Here we search for a shear modulus of 79 GPa, within 4 GPa, among 13 crystals of three elements. Candidates are calculated one at a time with SevenNet-l3i5 in SevenNet 0.13.0. Earlier calculations give the volume per atom of each candidate, listed in the table below.

| candidate | structure | volume per atom (Å³) |
|---|---|---|
| GeSeS | P4/mbm | 21.947 |
| Fe5Ni3B4 | Pm | 8.938 |
| Al3As2P | Imm2 | 22.458 |
| GaNO4 | P3_221 | 10.683 |
| Y3TiO6 | R3 | 13.816 |
| LiInTe2 | R-3m | 27.848 |
| HfCoSi2 | Pmma | 15.056 |
| W2MoO9 | P-3m1 | 14.364 |
| CdSnO3 | R32 | 13.534 |
| YSc2N3 | Immm | 12.696 |
| Ta2Al3Co | R-3m | 14.704 |
| TiVC2 | Imma | 9.576 |
| MgHg3O4 | Pm | 16.801 |

For crystals of three elements, a larger volume per atom mostly goes with a lower shear modulus, according to earlier results. This helps us decide which candidate to try. The first candidate is W2MoO9, and its shear modulus comes out as 111 GPa. The result is above the target. We therefore pick a crystal with a larger volume per atom, MgHg3O4 (16.801 Å³), and get 16 GPa. Fitting a straight line through the last two results, the target lies near a volume per atom of 15.185 Å³. So we try HfCoSi2, with a volume per atom of 15.056 Å³, and obtain 63 GPa. A linear estimate gives a volume per atom of about 14.462 Å³ for the target. The nearest remaining candidate is Ta2Al3Co (14.704 Å³), which gives 77 GPa. This lies within the tolerance of the target, so we have found our crystal.